Al2CdS4 (I-4): search over uniaxial strain along z for a target shortest interatomic distance

Aim of this series: the uniaxial strain along z giving Al2CdS4 (I-4) a shortest interatomic distance of 2.252 Å within 0.001 Å, found from runs with PBEsol in the unnamed plane-wave code. Settings available for the runs: -3, -2.25, -1.5, -0.75 and 0 %. Nothing in between could be run.

A first calculation at 0 % gave 2.261 Å. So far the result was too high. It is known that stretching a crystal usually moves its atoms apart. On that basis -0.75 % was chosen next. It gave 2.259 Å. The last two results, joined by a straight line, put the target near -3.37 %. The next run was at -3 %, the closest available, and gave 2.252 Å. This result was close enough to the target of 2.252 Å, within the tolerance, and the search was finished.